At which pressure does InFeCo2 (Heusler) have a mean nearest-neighbour distance of 2.585 Å, within 0.002 Å? This is determined with PET-OMat-S calculations in UPET. Only the following settings are available for runs: 0, 3, 6 and 9 GPa.

The first run, at 3 GPa, gives 2.570 Å.

The value is too low. Since pressure usually brings the atoms closer together, the next run uses 0 GPa, which gives 2.586 Å.

With this result inside the tolerance, the search ends. It took two runs.